**Nitrogen interstitials in crystals that contain nitrogen screened by defect formation energy**

Target: a defect formation energy of 1.783 eV within 0.100 eV. Candidates: 12 nitrogen interstitials in crystals that contain nitrogen. Calculations: PBEsol, the unnamed code, one at a time.

Maximum shift of a host atom of the candidates, from earlier calculations:

| candidate | crystal structure | defect | max. shift of a host atom (Å) |
|---|---|---|---|
| Ta4N5 | I4/m | N interstitial, cell of 37 atoms | 0.71 |
| ScGa5N6 | R3 | N interstitial, cell of 25 atoms | 0.59 |
| Si3N4 | I-43d | N interstitial, cell of 57 atoms | 0.92 |
| Sc2GaIn2N5 | Cm | N interstitial, cell of 31 atoms | 0.59 |
| NbW2CN2 | C2 | N interstitial, cell of 25 atoms | 0.58 |
| Hf3N2 | R-3m | N interstitial, cell of 36 atoms | 0.08 |
| CrMoCN | P-6m2 | N interstitial, cell of 33 atoms | 0.52 |
| Ga3InN4 | P6_3mc | N interstitial, cell of 49 atoms | 0.74 |
| NbVN2 | Pmm2 | N interstitial, cell of 33 atoms | 0.63 |
| BC2N | P222_1 | N interstitial, −0.8% biaxial strain in the (010) plane, cell of 65 atoms | 0.60 |
| ScAlN2 | P3m1 | N interstitial, cell of 37 atoms | 0.73 |
| Zr3HfCN3 | Amm2 | N interstitial, cell of 33 atoms | 0.21 |

Among nitrogen interstitials in crystals that contain nitrogen, a larger maximum shift of a host atom has mostly gone with a higher defect formation energy in earlier results. The choice of candidate follows this trend.

First candidate: the N interstitial in NbW2CN2, with a defect formation energy of 4.292 eV.

Too high, so a crystal with a smaller maximum shift of a host atom is next: the N interstitial in Zr3HfCN3, with maximum shift of a host atom 0.21 Å. It gives 2.548 eV.

Above the target, so the choice moves to a smaller maximum shift of a host atom. The N interstitial in Hf3N2 (0.08 Å) gives −3.440 eV.

The search stops here with no crystal found for the target of 1.783 eV. By the rule of the search and the results so far, the maximum shift of a host atom must lie between 0.08 Å and 0.21 Å, but every untried candidate lies outside this range. The closest result was that of the N interstitial in Zr3HfCN3, 2.548 eV. Total: three runs.